Selecting among crystals that contain sulfur by their maximum zone-centre phonon frequencies without LO shift

The aim is to find, among 10 crystals that contain sulfur, one with a maximum zone-centre phonon frequency without LO shift of 320.9 cm⁻¹ to within 6.0 cm⁻¹. I compute the maximum zone-centre phonon frequency without LO shift for one candidate at a time using rVV10 in the unnamed code. I use the known mean atomic mass of the candidates, given below, to guide the search.

| candidate | structure | mean atomic mass (u) |
|---|---|---|
| Hg2SeS | R-3m | 128.1 |
| NiS2 | CdI2 type | 40.9 |
| ZrSn3S8 | P-3m1 | 58.7 |
| Sn2S3 | Pnma | 66.7 |
| TaW3Se2S6 | P3m1 | 90.2 |
| NbSbS4 | P-6m2 | 57.2 |
| GaAsP2S6 | R3 | 39.9 |
| HgPbS2 | P3m1 | 118.0 |
| CrS2 | P-3m1 | 38.7 |
| CrPtS4 | P2/m | 62.6 |

Since earlier results for crystals that contain sulfur mostly pair a higher mean atomic mass with a lower maximum zone-centre phonon frequency without LO shift, I use the mean atomic mass to pick which candidate to try.

I begin with Hg2SeS and find a maximum zone-centre phonon frequency without LO shift of 173.1 cm⁻¹. The result falls short of the target. I therefore choose Sn2S3, whose mean atomic mass is lower at 66.7 u, and obtain 293.9 cm⁻¹. Following a straight line through the last two results, the target should lie near a mean atomic mass of 53.0 u. The closest remaining candidate, NbSbS4 at 57.2 u, gives 356.4 cm⁻¹. From a linear estimate based on the last two results, I expect the target near a mean atomic mass of 62.6 u. The nearest remaining candidate is CrPtS4, at 62.6 u, which yields 317.4 cm⁻¹. This crystal matches the target of 320.9 cm⁻¹ within the tolerance, so it is the one I was looking for. The search took four runs.